### Volume per atom of CsSnI2Br (P4/mmm) as a function of strain along [100] under uniaxial stress

Problem: find the strain along [100] under uniaxial stress at which the volume per atom of CsSnI2Br (P4/mmm) reaches 43.916 Å³ within 0.060 Å³. The volume per atom is calculated with PBEsol in GPAW. Calculations are available only at the following settings: -1.5, -0.75, 0, +0.75 and +1.5 %.

At +0.75 % the calculation yields 44.204 Å³. The current result is too high, and stretching a crystal usually gives it more volume. The search therefore moves to −0.75 %. Result: 43.667 Å³.

A straight line through the two most recent runs puts the target at roughly −0.05 %. The next run uses 0 %, the closest possible setting, and yields 43.940 Å³. The result lies within the tolerance, so the search ends here.